The question was what share of S replaced by P brings the film height of HfSn2SeS5 (sheet) to 3.10 Å, give or take 0.03 Å. I searched for the answer with PBEsol in GPAW. Any run I do has to be at one of 0, 6.67, 10 and 20 %, as no other settings are possible.

Starting at 10 %, I got a value of 3.30 Å. Since the value was too high and one run says nothing about the direction, I checked 0 % too and found 3.09 Å. Close enough to the target, so I stopped here.